The search concerned 8 crystals of space group P4/nmm. A band gap of 0.8 eV, with a tolerance of 0.1 eV, was to be found, and the candidates were calculated one at a time at the r2SCAN+D3(BJ) level with GPAW 26.7.0. The geometries used were obtained from a preceding relaxation with PBE+D3(BJ).

Known values of the mean atomic mass for the candidates are listed as follows.

```
candidate,mean atomic mass (u)
Bi2Te2O,138
CuI,95
BiBrO,102
Bi2S2O,100
LiInO2,38
BiIO,117
Bi2Se2O,118
BiClO,87
```

Since, for crystals of space group P4/nmm, a higher mean atomic mass has mostly been accompanied by a smaller band gap in earlier results, candidates are chosen with this in view.

1. The calculations began with BiClO, whose band gap came out as 3.0 eV.
2. The value exceeds the target. Accordingly, Bi2Te2O, whose mean atomic mass is higher at 138 u, was calculated next and yielded 0.8 eV.

The target of 0.8 eV is thus met within the tolerance, and the search is concluded after two runs.